To find the biaxial strain in its plane at which ZrHfS4 (single layer) has a mean nearest-neighbour distance of 2.5509 Å (within 0.0010 Å), calculations were run with MACE-MPA-0+D3(BJ) using MACE. Within this data set, results can only be looked up at 0, +0.75, +1.5 and +3 %.

The search starts at 0 %, where the result is 2.5444 Å.

So far the value is too low. It is known that stretching a crystal usually moves its atoms apart. This points to +0.75 % as the next setting, and the run there gives 2.5503 Å. This is within the tolerance, so the search ends at +0.75 % with 2.5503 Å, after two runs in total.